Among 12 crystals that contain hafnium, I wanted one with a formation energy of −2.1988 eV/atom, to within 0.1000 eV/atom. The formation energy was calculated with PBEsol in GPAW for one candidate at a time. This table gives the mean atomic mass of each candidate, known before the search.

| candidate | structure | mean atomic mass (u) |
|---|---|---|
| Ba2Hf2As3Br3 | P-6m2 | 109.61 |
| Lu2HfSiO7 | Cm | 60.77 |
| ZrHfSe4 | P2_1/c | 97.60 |
| HfWO4 | Pmmm | 71.05 |
| HfGe3O8 | P2 | 43.70 |
| HfTaO4 | P4/mmm | 70.57 |
| ZrHfSn2O6 | R3m | 60.31 |
| Hf3Ge2SnC2 | Pmm2 | 102.93 |
| HfW2Si6 | C222 | 79.41 |
| HfB2 | P6/mmm | 66.70 |
| ZrHf2NbSe8 | P-4m2 | 97.74 |
| HfTiSn2O6 | Amm2 | 55.98 |

The choice follows a trend seen earlier among crystals that contain hafnium, where a higher mean atomic mass mostly goes with a higher formation energy. I began with HfB2 and got −1.0773 eV/atom. Since the result is above the target, I picked HfGe3O8, with a lower mean atomic mass of 43.70 u. Its result is −2.1390 eV/atom. This crystal is the match, and the search is finished after two runs.